### Selecting one of the sheets that contain tantalum by its density of states near the Fermi level

In this section, 12 sheets that contain tantalum were searched for one with a density of states near the Fermi level of 0.49 states/eV per atom to within 0.02 states/eV per atom. The runs were made one after another with r2SCAN+rVV10 in VASP 6.6.1.

The mean nearest-neighbour distance of each candidate was known from earlier calculations and is listed in the following table.

```
candidate,form,mean nearest-neighbour distance (Å)
TaSe2,single layer,2.5980
TaSeS,single layer,2.5122
TaWSeS3,2 layers,2.4439
TaS2,2 layers,2.4687
HfTaTe2S2,single layer,2.5968
HfTaTe4,single layer,2.8231
TaMoSe4,single layer,2.5543
TaW3S8,2 layers,2.4082
TaTe2,single layer,2.8006
TaMoS4,single layer,2.4260
TaWS4,2 layers,2.4254
TaTeSe,single layer,2.6610
```

For sheets that contain tantalum, earlier work had found that the density of states near the Fermi level tended to be higher when the mean nearest-neighbour distance was larger. This served as a guide in choosing candidates.

1. A first calculation, for TaTe2, gave a density of states near the Fermi level of 0.89 states/eV per atom.
2. This was too high, so a crystal with a smaller mean nearest-neighbour distance was taken next: TaMoSe4, whose mean nearest-neighbour distance was 2.5543 Å. It gave 0.52 states/eV per atom.
3. A straight line through the last two results put the target at a mean nearest-neighbour distance of about 2.5343 Å. Of the candidates left, TaSeS came nearest, at 2.5122 Å, and it gave 0.79 states/eV per atom.
4. With TaSeS, the search moved away from the target, contrary to the rule of thumb. The mean nearest-neighbour distance clearly did not account for everything, and the search continued. As the value was above the target, TaW3S8 was calculated next, having a smaller mean nearest-neighbour distance, 2.4082 Å. It gave 0.26 states/eV per atom.
5. A linear estimate from the last two results placed the target near a mean nearest-neighbour distance of 2.4533 Å. The closest remaining candidate was TaWSeS3, with 2.4439 Å, which gave 0.42 states/eV per atom.
6. A straight line through the two most recent results met the target at a mean nearest-neighbour distance of about 2.4595 Å. Since TaS2 came nearest with 2.4687 Å, it was taken next and gave 0.49 states/eV per atom.

This result met the target of 0.49 states/eV per atom within the tolerance, so the crystal sought had been identified after six runs.